Which of 12 crystals of four elements has an effective hole mass of 0.66 mₑ, within 0.07 mₑ? Each candidate is calculated in turn. The calculations use GLLB-SC in GPAW 26.7.0. The crystal structures were relaxed beforehand with r2SCAN. For each candidate, the minimum direct gap is known from previous calculations. The table collects these values.

\begin{tabular}{lrr}
\hline
candidate & structure & minimum direct gap (eV) \\
\hline
SnPbCl2F2 & P4mm & 5.1 \\
CaMg2AsP & P3m1 & 3.5 \\
Zr2Hf2SeS7 & Cm & 1.4 \\
Ti2SnPbO6 & P4mm & 3.0 \\
Zn2Hg2SeS3 & P3m1 & 1.0 \\
Zn2SiSnO6 & R3 & 4.2 \\
Y2Al3BN6 & Cm & 4.2 \\
BaSrZnP2 & Cmc2\_1 & 1.7 \\
Y2TaNbO8 & P2 & 6.3 \\
Mg2TiGeO6 & R3 & 5.7 \\
SrCaHf2O6 & I-42m & 7.3 \\
MgPbTeSe & R3m & 1.8 \\
\hline
\end{tabular}

Earlier results for crystals of four elements show a trend. Those with a larger minimum direct gap mostly have a larger effective hole mass. This guides the choice. The rule applies only to crystals of four elements. A first calculation for MgPbTeSe gives 0.32 mₑ. Too low. The next pick is Ti2SnPbO6, whose minimum direct gap is larger, at 3.0 eV. The result is 0.61 mₑ. That is the crystal looked for. No further candidates are needed.